### Dependence of the lattice parameter c of AlBAsN (R3m) on the pressure

The question here is which pressure gives AlBAsN (R3m) a lattice parameter c of 16.056 Å, within 0.010 Å. It is answered by a series of PBEsol calculations in VASP 6.6.1. Calculations are available only at the settings 0, 2, 4 and 6 GPa.

Starting at 0 GPa, the calculation produces 16.257 Å.

At this stage the value was too high. It is known that pressure usually shortens the lattice parameters. The search therefore turned to 2 GPa, and the result was 16.187 Å.

A linear estimate from the last two results places the target near 5.7 GPa. The closest setting that can be used is 6 GPa, and it yields 16.057 Å.

This meets the target of 16.056 Å within the tolerance, and the search concludes after three runs.